At which biaxial strain in the (0001) plane does the density of TaN (WC type) reach 15.5 g/cm³, within 0.1 g/cm³? We answer this with PET-MAD-S 1.6 calculations in UPET. The choice of setting is limited to -4.5, -3, -1.5 and 0 %.

At 0 %, the first run gives 15.1 g/cm³. The current result is too low. It is known that stretching a crystal usually lowers its density. This points to -3 %, which gives 15.9 g/cm³. A linear estimate from the last two runs puts the target near -1.5 %. We run at -1.5 %, the closest setting, and get 15.5 g/cm³. This is within the tolerance, so the search ends.